The aim here is to find the biaxial strain in the (100) plane at which Hf3TiN4 (Cmmm) has a strain normal to the plane of -0.71 %, to within 0.10 %. The runs were done with PBE in VASP. Calculations are available only at the following settings: -2, -1, +1 and +2 %.

The first run, at +2 %, gives -1.26 %. The value so far is too low. Since a crystal that is stretched in a plane usually gets thinner across it, the next setting to try is +1 %, which gives -0.65 %.

The search is finished: the result lies within the tolerance, reached in two runs. To hit -0.71 % exactly, interpolation between the runs suggests a setting of about +1.10 %.